**Finding the biaxial strain in the (001) plane that gives Ge8Te5Se3 (Cm) a chosen density**

For Ge8Te5Se3 (Cm), we search for the biaxial strain in the (001) plane that gives a density of 5.587 g/cm³ within 0.010 g/cm³. The calculations use r2SCAN in GPAW 26.7.0. Calculations are possible at -1.5, 0, +1.5 and +3 % and at no intermediate or further settings.

Our first run uses 0 % and returns 5.784 g/cm³. So far the result is too high, and stretching a crystal usually lowers its density. The search therefore continues with +1.5 % and obtains 5.682 g/cm³. A linear estimate from the last two runs places the target near +2.9 %. We run at +3 %, the closest setting available, and obtain 5.582 g/cm³. The value falls within the tolerance, and the search concludes here.